The 11 candidates are crystals of space group Ibam that contain sulfur, and the aim is a density of 6.69 g/cm³ within 0.20 g/cm³. Calculations use PBEsol in VASP 6.6.1, one candidate per run. For guidance, the already known mean atomic mass of every candidate is tabulated below.

| candidate | mean atomic mass (u) |
|---|---|
| Cs2MnS2 | 76.98 |
| CuAg3S2 | 75.21 |
| Na2ZnS2 | 35.10 |
| InAg3S2 | 83.76 |
| NaAg3S2 | 68.45 |
| Na3AgS2 | 40.16 |
| Li2Tl2SnS4 | 74.40 |
| Tl2Cu2SnS4 | 86.98 |
| Tl2Ag2SnS4 | 96.83 |
| LiAg3S2 | 65.78 |
| Tl2Au2SnS4 | 116.63 |

The choice was guided by earlier results for crystals of space group Ibam that contain sulfur: where the mean atomic mass is higher, the density is mostly higher as well.

1. The search starts with InAg3S2, for which a density of 5.73 g/cm³ is obtained.
2. Since the last value falls short of the target, a candidate with a higher mean atomic mass is chosen. Tl2Ag2SnS4 (96.83 u) gives 6.73 g/cm³.

This crystal meets the target. The search was completed in two runs.